## Finding a target Debye temperature among crystals that contain silver

We are looking among 8 crystals that contain silver for one with a Debye temperature of 288 K, give or take 3 K. Candidates are calculated one by one with EAM in LAMMPS 22 Jul 2025. The mean atomic mass of each candidate is already known and is listed below.

| candidate | structure | mean atomic mass (u) |
|---|---|---|
| Ag5Pt | P-3m1 | 122 |
| Ag2Au7 | P-31m | 177 |
| AlNiCu2Ag | Pm | 64 |
| CuAg | WC type | 86 |
| Al3NiAg | R3m | 50 |
| AlAg | P-3m1 | 67 |
| CoAgAu2 | Pmm2 | 140 |
| CoAg3 | Pmmm | 96 |

Earlier results for crystals that contain silver show that a higher mean atomic mass mostly goes with a lower Debye temperature. We use that to guide the choice.

For the first candidate, AlAg, the Debye temperature is 261 K. That is too low, so we move to a crystal with a lower mean atomic mass: Al3NiAg, at 50 u. It gives 339 K. A linear estimate from the last two points lands at about 61 u for mean atomic mass. The closest remaining candidate is AlNiCu2Ag (64 u), which gives 280 K. Closing note on this search. The results so far, read together with the guiding rule, put the mean atomic mass of the wanted crystal between 50 u and 64 u. Among the candidates not yet tried, none has a mean atomic mass in that range. Nearest so far: 280 K, for AlNiCu2Ag.